Here we have 12 crystals of space group P-6m2. We want one whose density is 2.969 g/cm³, give or take 0.300 g/cm³. The runs use revTPSS in VASP, one candidate at a time.

The mean atomic mass is already known for every candidate. The table lists it.

```json
[
  {"candidate": "AlGaAsN", "mean atomic mass (u)": 46},
  {"candidate": "Y2GaInS6", "mean atomic mass (u)": 55},
  {"candidate": "WMo2C3", "mean atomic mass (u)": 69},
  {"candidate": "AlGaPN", "mean atomic mass (u)": 35},
  {"candidate": "HgCdTe2", "mean atomic mass (u)": 142},
  {"candidate": "AlGaSbN", "mean atomic mass (u)": 58},
  {"candidate": "LiCo6P4", "mean atomic mass (u)": 44},
  {"candidate": "TaNbN2", "mean atomic mass (u)": 75},
  {"candidate": "Ti2PBr", "mean atomic mass (u)": 52},
  {"candidate": "WMo6C7", "mean atomic mass (u)": 60},
  {"candidate": "MgSc2C2", "mean atomic mass (u)": 28},
  {"candidate": "Ca2PBr", "mean atomic mass (u)": 48}
]
```

Earlier results for crystals of space group P-6m2 show a pattern. Those with a higher mean atomic mass mostly have a higher density. We use this to choose the next candidate.

We start with WMo2C3. The result is 11.064 g/cm³.

This lies above the target. So we move to a lower mean atomic mass. AlGaPN has 35 u and gives 3.837 g/cm³.

A linear estimate through the two most recent results gives a mean atomic mass of about 31 u. Of the candidates still available, MgSc2C2 lies nearest at 28 u, and its result is 2.919 g/cm³.

With this crystal the search is complete.